The target is a density of 9.650 g/cm³ for Cu (fcc), within 0.030 g/cm³, and the setting to find is the pressure. The runs used PBE+D3(BJ) in GPAW. Runs are possible only at 0, 2.5, 5, 7.5 and 10 GPa.

Starting at 0 GPa gives 9.281 g/cm³. The value so far is too low. Since pressure raises the density, the next run was 2.5 GPa, which gave 9.417 g/cm³. A linear estimate through the last two runs gives about 6.8 GPa. 7.5 GPa is the nearest setting there, with 9.666 g/cm³. This meets the target of 9.650 g/cm³ within the tolerance, and the search stops after three runs.